# Locating the strain along [001] under uniaxial stress that gives Co3S4 (Fd-3m) a chosen volume per atom

Target: a volume per atom of 14.345 Å³ for Co3S4 (Fd-3m), within 0.006 Å³. The setting varied is strain along [001] under uniaxial stress, and each run uses PBE in VASP. Only the following settings can be calculated: -0.8, 0, +0.8 and +1.6 %.

Starting at 0 % gives 14.307 Å³. +1.6 % is chosen next because the value is too low and stretching a crystal usually gives it more volume. It gives 14.388 Å³. Drawing a straight line through the last two results gives about +0.75 %, so the next run is at +0.8 %, the nearest setting. It gives 14.347 Å³. That meets the target of 14.345 Å³ within the tolerance, and the search stops after three runs.